Ba3Sc2HfO9 (P-3m1): in-plane stress as controlled by biaxial strain in the (0001) plane

The aim is to find the biaxial strain in the (0001) plane at which Ba3Sc2HfO9 (P-3m1) has an in-plane stress of −2.6 GPa (tolerance 0.2 GPa). Calculations were run with vdW-DF-cx in SIESTA. The available settings are limited to -1, -0.5, +0.5 and +1 %.

Starting at −0.5 %, the value obtained is −1.2 GPa. The current value is too high, and more stretching needs more tensile stress. The search therefore continued with −1 %, which produced −2.5 GPa. This is within the tolerance of the target, so the search ends here.